Which strain along [11-20] under uniaxial stress gives Zn2SeS (P3m1) a minimum direct gap of 1.305 eV, to a tolerance of 0.008 eV? Runs with PBE in GPAW settle the question. Only the settings 0, +1.5, +3 and +4.5 % may be used for the runs.

The search begins at 0 %, which gives 1.407 eV. At the extreme setting used first, the value was too high. This leaves only the settings on one side to be tried. The run at +1.5 % gives 1.352 eV. The straight line through the two most recent results meets the target at about +2.8 %. The nearest possible setting is +3 %, and it gives 1.299 eV. That result lies within the tolerance, and the search is complete.